# Which of the crystals of three elements has the band gap we are after?

The search is for one of 12 crystals of three elements with a band gap of 5.9 eV, give or take 0.2 eV. Each candidate is calculated in turn with PBE in GPAW. For the geometry, an earlier relaxation with r2SCAN was used. What we already know is the mean atomic mass of each crystal:

| candidate | structure | mean atomic mass (u) |
|---|---|---|
| ZnSiP2 | I-42d | 38.85 |
| Al2CuRu | Cmme | 54.64 |
| ZrSi3O8 | Fmm2 | 25.29 |
| Ga6Sb5As | Cm | 91.84 |
| Si3Ge4Sn | I-42m | 61.69 |
| Al2SiO5 | P-1 | 20.26 |
| Pt6Si2Pb | P-6 | 159.32 |
| AuPdBi8 | C222 | 197.52 |
| Mg2SeS | Cm | 39.91 |
| SnPb5S6 | C2/m | 112.26 |
| Ba2PCl | R-3m | 85.27 |
| TiWO5 | I4mm | 44.53 |

Among crystals of three elements, a higher mean atomic mass has mostly gone together with a smaller band gap in earlier results. That helps decide which candidate to try.

The search begins with ZnSiP2, giving 1.3 eV.

That falls short of the target, which points to a lower mean atomic mass. The choice is Al2SiO5, with a mean atomic mass of 20.26 u, and it comes out at 5.8 eV.

So this is the crystal we set out to find, and it took two runs to get there.